# Search for a target formation energy among crystals that contain manganese

From a set of 8 crystals that contain manganese, a crystal with a formation energy of -1.370 eV/atom, within 0.050 eV/atom, is to be found. For this, PBEsol calculations in VASP are carried out on one candidate after another.

Earlier calculations provide the mean nearest-neighbour distance for every candidate. These values are given in the following table.

```
candidate	structure	mean nearest-neighbour distance (Å)
MnCoNiPt	P4mm	2.507
MnHg2Ge2	Fmmm	2.477
MnAsO3	R3m	1.874
SrMnCO2	Pmmm	2.056
MnAlRu6	P4/mmm	2.607
Y2MnFePb2	P-4m2	2.889
MnGa2PbO6	P-6m2	2.024
MnFePb2O6	P4/mmm	2.067
```

Among crystals that contain manganese, earlier results indicate that a larger mean nearest-neighbour distance mostly goes with a higher formation energy. The search uses this as a guide.

The first candidate is MnGa2PbO6, with a calculated formation energy of -1.274 eV/atom.

As the value is too high, a candidate with a smaller mean nearest-neighbour distance is selected, namely MnAsO3, with 1.874 Å. Its result is -1.400 eV/atom.

This crystal is therefore the one sought, and the search ends here.